**Search among crystals that contain gallium for a crystal with a given elastic constant C13**

This search looked for a crystal among 13 crystals that contain gallium whose elastic constant C13 was 86.43 GPa to within 2.00 GPa. Each candidate was calculated separately with PET-OMAD-S in UPET.

Values of formation energy for each candidate, taken from earlier calculations, were as follows.

```
candidate           formation energy (eV/atom)
AlGaIn4Sb6 (P3m1)                       -0.072
Ga4SbAs3 (P3m1)                         -0.239
Ga3SbP2 (I-4m2)                         -0.261
AlGa4P5 (R3m)                           -0.435
GaBSbP (P3m1)                           -0.030
GaIn5As6 (P31m)                         -0.209
GaCu2BTe4 (I-4)                         -0.014
AlGa5PN5 (P3m1)                         -0.591
Al5GaN6 (P4/mmm)                        -1.182
Al3Ga2BAs6 (P3m1)                       -0.202
GaB2P3 (I-4m2)                          -0.259
Ga3Sb2As (P3m1)                         -0.163
AlGa2InAs4 (P-42m)                      -0.297
```

Earlier results for crystals that contain gallium showed that those with a higher formation energy mostly had a lower elastic constant C13. This guided the choice of candidates.

Starting with GaIn5As6, the result was 29.69 GPa. The value was too low. The search moved to a lower formation energy with AlGa5PN5 (-0.591 eV/atom), which gave 85.12 GPa. With a result within the tolerance around the target of 86.43 GPa, this crystal was taken as the match after two runs.